Using PBE in GPAW 26.7.0, I searched for the share of C replaced by B at which the formation energy of NbV2C3 (P-3m1) equals -0.4499 eV/atom, within a tolerance of 0.0003 eV/atom. The calculations can only be carried out at 0, 33.3, 66.7 and 100 %, so the answer is limited to these settings.

A first run at 0 % gave a value of -0.4830 eV/atom. 33.3 % was tried next, because the first run, made at the end of the range of settings, gave a value that was too low and left candidates on one side only. It gave -0.4532 eV/atom. The value moved toward the target without reaching it. Continuing in the same direction, the run at 66.7 % gave -0.4499 eV/atom. With this result the target is met within the tolerance, after three runs.

I have collected all of these runs in the following table, in chronological order.

| share replaced (%) | formation energy (eV/atom) |
|---|---|
| 0 | -0.4830 |
| 33.3 | -0.4532 |
| 66.7 | -0.4499 |